Searching among crystals of space group P2/m that contain sulfur for a chosen lattice parameter b

We look for a crystal with a lattice parameter b of 3.40 Å, within 0.02 Å, among 14 crystals of space group P2/m that contain sulfur. Each candidate is calculated separately with PBE+D3(BJ), using VASP 6.6.1.

For all candidates, the mean atomic mass is known in advance, as shown below.

```
candidate   mean atomic mass (u)
InAsS4                        53
HfMoS4                        67
VPt3S8                        74
VGaSe2S2                      57
HfSnTe2S2                    103
HfSnSe2S2                     87
VSnS4                         50
VAlS4                         34
HfVS4                         60
HfSeS                         97
HfTiS4                        59
NbPtS4                        69
ZrTiTaNbS8                    56
ZrHfTaNbS8                    67
```

Among crystals of space group P2/m that contain sulfur, a higher mean atomic mass has mostly gone together with a larger lattice parameter b in earlier results, and the search uses this as a guide.

We begin with VPt3S8, for which the calculation gives 3.50 Å.

Since the last result is too high, HfVS4 is chosen next for its lower mean atomic mass of 60 u. The calculation gives 3.41 Å.

The result falls within the tolerance, so this crystal is the one sought, found after two runs.